## Selecting from films that contain zinc by ionisation energy

We search 9 films that contain zinc for an ionisation energy of 5.48 eV. The tolerance is 0.02 eV. Candidates are calculated one after the other with PBEsol in Quantum ESPRESSO. The table lists the mean nearest-neighbour distance of each candidate, taken from earlier calculations.

<table>
<tr><th>candidate</th><th>crystal structure</th><th>film</th><th>mean nearest-neighbour distance (Å)</th></tr>
<tr><td>ZnGaTlO4(11-20)</td><td>R3m</td><td>5.1 Å</td><td>1.944</td></tr>
<tr><td>ZnHgSe2(11-20)</td><td>P3m1</td><td>4.1 Å</td><td>2.418</td></tr>
<tr><td>ZnTl2GeSe4(100)</td><td>I-42m</td><td>4.0 Å</td><td>2.600</td></tr>
<tr><td>ZnTe(11-20)</td><td>wurtzite</td><td>6.4 Å</td><td>2.581</td></tr>
<tr><td>ZnSnP2(110)</td><td>I-42d</td><td>7.9 Å</td><td>2.375</td></tr>
<tr><td>Zn5Te3Se2(11-20)</td><td>R3m</td><td>8.4 Å</td><td>2.493</td></tr>
<tr><td>ZnSiN2(11-20)</td><td>R3m</td><td>4.6 Å</td><td>1.742</td></tr>
<tr><td>Zn3CdO4(010)</td><td>Cm</td><td>5.0 Å</td><td>1.927</td></tr>
<tr><td>ZnCdO2(11-20)</td><td>P3m1</td><td>6.8 Å</td><td>1.965</td></tr>
</table>

In earlier results for films that contain zinc, a lower ionisation energy mostly comes with a larger mean nearest-neighbour distance. Candidates are chosen with this in mind.

A first calculation, for ZnGaTlO4(11-20), gives 5.88 eV.

Since the value is too high, we try ZnHgSe2(11-20). Its mean nearest-neighbour distance of 2.418 Å is larger. The result is 5.80 eV.

This is too high, so a crystal with a larger mean nearest-neighbour distance is next: ZnTl2GeSe4(100), with 2.600 Å. It gives 5.49 eV.

This is the crystal sought. In total, three runs were made.